Question: at which pressure does the Fermi velocity of Ca3Ga (Fm-3m) reach 3.76 ×10⁵ m/s, within 0.02 ×10⁵ m/s? Calculations with PBEsol in Quantum ESPRESSO answer it. Settings are limited to 0, 2, 4 and 6 GPa.

The search starts at 2 GPa, which gives 3.58 ×10⁵ m/s.
This is below the target. With a single run the direction is unclear, so 4 GPa is tried next: 3.46 ×10⁵ m/s.
The linear estimate from the last two runs is about -1.0 GPa, so the next run is at 0 GPa, the nearest setting: 3.76 ×10⁵ m/s.
That is close enough to the target of 3.76 ×10⁵ m/s, and the search stops after three runs.